**Finding the biaxial strain in the (0001) plane that gives Zn7Se3S4 (R3m) a chosen strain normal to the plane**

We want the biaxial strain in the (0001) plane that brings the strain normal to the plane of Zn7Se3S4 (R3m) to 0.657 %. A deviation of up to 0.100 % is accepted. The runs use MACE-MPA-0, in MACE 0.3.16. The available settings are -2.4, -1.2, +1.2 and +2.4 %. No others can be run.

We start at -2.4 %. The result is 1.445 %.

So far the value is too high. Since a crystal that is stretched in a plane usually gets thinner across it, the search moves to -1.2 %. The result is 0.708 %.

This is within the tolerance, so the search ends.